The question here is which strain along [111] under uniaxial stress brings the uniaxial stress of Hf4CoIr3Sb4 (P-43m) to -5.1 GPa, with a tolerance of 0.5 GPa. The runs were done with MACE-MPA-0 in MACE 0.3.16. We can run the calculations at -3, -1.5, +1.5 and +3 %, and at no other settings.

We start at +3 % and obtain 5.4 GPa. Our value is too high. It is known that more stretching needs more tensile stress. Following that, we try +1.5 % and obtain 2.6 GPa. A straight line through the two latest results hits the target at about -2.6 %. The closest setting is -3 %, with a result of -5.3 GPa. That is within the tolerance, which ends the search after three runs.